Pressure as a handle on the volume per atom of Ta3VO10 (Pm)

At which pressure does the volume per atom of Ta3VO10 (Pm) reach 12.57 Å³, to within 0.05 Å³? We answer this with LDA calculations in VASP 6.6.1. Keep in mind that runs can be done only at 0, 3, 6 and 9 GPa.

At 0 GPa, the first result is 12.95 Å³. Because pressure lowers the volume per atom, a value that is too high calls for 3 GPa next. This run gives 12.59 Å³. This result is close enough to 12.57 Å³, so we stop here.